## Finding the biaxial strain in the (111) plane at which Li3ClO (Pm-3m) has the wanted minimum optical phonon frequency

The question for Li3ClO (Pm-3m) is at which biaxial strain in the (111) plane its minimum optical phonon frequency reaches 143.6 cm⁻¹, within 1.0 cm⁻¹. We answer it with PBEsol calculations in Quantum ESPRESSO 7.5. We can run the calculation at 0, +0.75, +1.5 and +2.25 %, but not at settings between these values.

The search begins at +2.25 %, with a result of 126.7 cm⁻¹.

The first run already used the setting at the end of the range, and its value came out too low. Only settings on one side remain, so the next run used +0.75 %, which gave 142.9 cm⁻¹. That result falls inside the tolerance, and the search ends after two runs.